This brief records a search among 11 crystals of the Cu3Au type that contain platinum for a density of states near the Fermi level of 0.6 states/eV per atom (tolerance 0.1 states/eV per atom). Each candidate is calculated in turn with FLEUR at the LDA level. The geometries were not optimised in these runs but taken from relaxations performed with r2SCAN. Known values of mean atomic mass for the candidates are listed in the following table.

```
candidate	mean atomic mass (u)
Pt3Sn	176
Pt3Rh	172
Pd3Pt	129
AlPt3	153
PtRh3	126
TiPt3	158
AgPt3	173
Fe3Pt	91
Au3Pt	196
CdPt3	174
V3Pt	87
```

Previous calculations on crystals of the Cu3Au type that contain platinum show that a lower density of states near the Fermi level is mostly found together with a higher mean atomic mass. The next candidate is chosen with this in mind.

The first candidate is PtRh3, with a density of states near the Fermi level of 1.6 states/eV per atom.

The result is too high, so a crystal with a higher mean atomic mass is taken next: Au3Pt, with a mean atomic mass of 196 u. It gives 0.5 states/eV per atom.

This is the crystal that was sought, and the search ends here.